## Finding the share of As replaced by P that gives AlAs (zinc blende) a chosen mean nearest-neighbour distance

Using GPAW with PBE, we search for the share of As replaced by P at which the mean nearest-neighbour distance of AlAs (zinc blende) equals 2.4224 Å to within 0.0050 Å. Only the following settings can be computed: 0, 25, 50, 75 and 100 %.

Our starting point is 75 %. There the result is 2.4033 Å. This is too low, and a single run does not tell us which way to go, so we make a second run at 50 %. It gives 2.4200 Å. The result is within the tolerance of the target value, so no further runs are needed. In total the search took two runs.